We sought the crystal among 9 crystals that contain phosphorus whose transverse speed of sound is 3.273 km/s, within 0.040 km/s. The transverse speed of sound was calculated for one candidate at a time with PBE in VASP 6.6.1. The following table reports, for each candidate, the volume per atom obtained in earlier calculations.

```
candidate	structure	volume per atom (Å³)
In4Sb3P	P-43m	33.759
AlGa4P5	Imm2	20.854
Al4Sb2AsP	Cm	25.895
AlGaSbP	R3m	25.474
Al4SbAsP2	P-42m	23.652
Ba2Li2AsP	Pmm2	26.607
Al3SbAsP	P3m1	24.690
BaCd2P2	P-3m1	26.231
Ca6BiPCl6	P4/mmm	29.048
```

Among crystals that contain phosphorus, a larger volume per atom mostly goes with a lower transverse speed of sound, according to earlier results. We use this to guide the search. We started with Ca6BiPCl6, which gave 2.825 km/s. The value was too low. The next candidate, BaCd2P2, has a smaller volume per atom of 26.231 Å³, and it gave 2.441 km/s. With BaCd2P2, the result moved away from the target. This shows that the volume per atom is not the whole story. With the result below the target, we turned to Al4SbAsP2, whose volume per atom of 23.652 Å³ is smaller. It yielded 3.500 km/s. A linear estimate based on the last two results points to a volume per atom of about 24.205 Å³. The next candidate was therefore Al3SbAsP, at 24.690 Å³, which gave 3.268 km/s. It is therefore the crystal that was looked for. The search required four runs.